To find the pressure at which the elastic constant C11 of MgH2O2 (P-3m1) comes to 203.05 GPa within 2.00 GPa, we ran PBE+D3(BJ) calculations in Quantum ESPRESSO. Runs were only possible at 0, 1.5, 3 and 6 GPa.

At 3 GPa, the first calculation gave 183.84 GPa.
Too low. With only one point the direction was unclear, so we ran a second calculation at 1.5 GPa, which gave 174.29 GPa.
A linear estimate from the last two runs gave about 6.0 GPa. At 6 GPa, the nearest available setting, the result was 201.90 GPa.
That result met the target of 203.05 GPa, and no further runs were made.

All runs described above are listed below in the order in which they were made.

```
pressure (GPa),C11 (GPa)
3,183.84
1.5,174.29
6,201.90
```